This page records a search for the biaxial strain in the (0001) plane that gives K2NaCl3 (P-3m1) a volume per atom of 28.96 Å³, within 0.08 Å³. All runs were made with PBE in Quantum ESPRESSO. The runs are restricted to -2.4, -1.2, 0, +1.2 and +2.4 %.

The first run is made at -1.2 %, and 28.57 Å³ is obtained. Because stretching a crystal usually gives it more volume, a value that is too low indicates on which side the next setting should lie. The setting +1.2 % was taken and yielded 29.35 Å³. A straight line through the last two runs reaches the target at about 0.0 %. The nearest available setting, 0 %, gives 28.97 Å³. With this, the target of 28.96 Å³ is met within the tolerance, and the search is ended.

The runs described in this section are listed below in chronological order.

| strain (%) | volume per atom (Å³) |
|---|---|
| -1.2 | 28.57 |
| 1.2 | 29.35 |
| 0 | 28.97 |